Finding the biaxial strain in the (0001) plane that gives GaIn2N3 (P-3m1) a set density

We want the biaxial strain in the (0001) plane at which the density of GaIn2N3 (P-3m1) reaches 8.130 g/cm³, within 0.020 g/cm³. PBEsol calculations in Quantum ESPRESSO 7.5 answer this. Our data set gives results at 0, +1, +2 and +3 % only.

Run one uses +2 % and yields 8.004 g/cm³. Here stretching a crystal usually lowers its density. Our result is too low, so 0 % is the sensible next step. It yields 8.246 g/cm³.

Fit a straight line to the last two points. It predicts the target at about +1.0 %. At +1 %, the nearest setting, we obtain 8.124 g/cm³. This lies within the tolerance of the target, so the search ends.